Question: at which biaxial strain in the (0001) plane does the strain normal to the plane of NbCrW2N4 (P3m1) come to −0.77 %, within 0.10 %? I answer it with PBEsol calculations in the unnamed code. Only -2, -1, +1 and +2 % can be computed, so I stay with those.

Starting point +2 %. Result: −1.02 %. The value so far is too low. Since a crystal that is stretched in a plane usually gets thinner across it, I moved to −1 %, which gave 0.52 %. The target lies between the results at −1 % and +2 %, so I try +1 %. It gives −0.51 %. The search ends without a match. +1 % and +2 % are neighbouring settings whose results bracket −0.77 %, yet both miss the tolerance. I keep +2 % as the closest, at −1.02 %. Interpolating linearly, −0.77 % would be reached at about +1.5 %.

All runs described above are listed below in the order I made them.

\begin{tabular}{lr}
\hline
strain (\%) & normal strain (\%) \\
\hline
2 & -1.02 \\
-1 & 0.52 \\
1 & -0.51 \\
\hline
\end{tabular}